Finding the biaxial strain in the (100) plane at which ZrHfTi2O8 (C222) reaches a target mean nearest-neighbour distance

The question addressed here is the biaxial strain in the (100) plane needed for the mean nearest-neighbour distance of ZrHfTi2O8 (C222) to reach 1.9935 Å within 0.0008 Å. It is answered by CHGNet 0.3.0 calculations run in the chgnet package. Calculations are available only at -2, -1, 0, +1 and +2 %.

At +1 %, the starting point, the value is 2.0048 Å. So far the value is too high. It is known that stretching a crystal usually moves its atoms apart. The next run accordingly used −1 % and obtained 1.9949 Å. The result approached the target but did not reach it. A further step to −2 % gives 1.9908 Å. The search ends without a suitable setting. The target 1.9935 Å lies between the results for the neighbouring settings −2 % and −1 %, but neither falls within the tolerance. The closest is −1 %, with 1.9949 Å, and a straight line between the two results reaches the target at about −1.3 %.